Finding a crystal with a set transverse speed of sound among crystals that contain potassium

There are 10 candidates, all crystals that contain potassium. The goal is a transverse speed of sound of 4.3 km/s, with a tolerance of 0.1 km/s. Calculations use PBEsol in VASP 6.6.1, one crystal at a time.

Known values of the volume per atom, from earlier calculations, are as follows:

| candidate | volume per atom (Å³) |
|---|---|
| KTaO3 (cubic perovskite) | 12.7 |
| KLiI2 (P4/mmm) | 35.8 |
| K4I3F (Pm-3m) | 39.3 |
| KZnP (P6_3/mmc) | 23.7 |
| K2NbBiO6 (Fm-3m) | 13.5 |
| K3NaBr4 (Pm-3m) | 33.3 |
| K6ZnCdH10 (I-42m) | 17.5 |
| Rb2K2ZnP2 (R3m) | 35.3 |
| KAuSe (Cmcm) | 29.3 |
| K3NaSe2O6 (P-3) | 17.1 |

Earlier results for crystals that contain potassium show a trend. Those with a larger volume per atom mostly have a lower transverse speed of sound. This guides the choice.

K4I3F is calculated first. It gives 1.5 km/s. The result is too low. Next is K2NbBiO6, with a smaller volume per atom (13.5 Å³). It gives 4.1 km/s. The value lies below the target. A candidate with a smaller volume per atom is needed. KTaO3, at 12.7 Å³, gives 4.3 km/s. This crystal fits the requirement. No further candidates are needed.